This search seeks the biaxial strain in the (0001) plane at which the volume per atom of Mg2GeO4 (P-3m1) equals 11.560 Å³ within 0.020 Å³, computed with PBE in CP2K. Calculations are available only at -1, -0.5, 0, +0.5 and +1 %.

We begin at +0.5 % and obtain 11.758 Å³.

Because stretching a crystal usually gives it more volume, a value that is too high points to -0.5 %. It gives 11.563 Å³. This is within tolerance, and the search ends.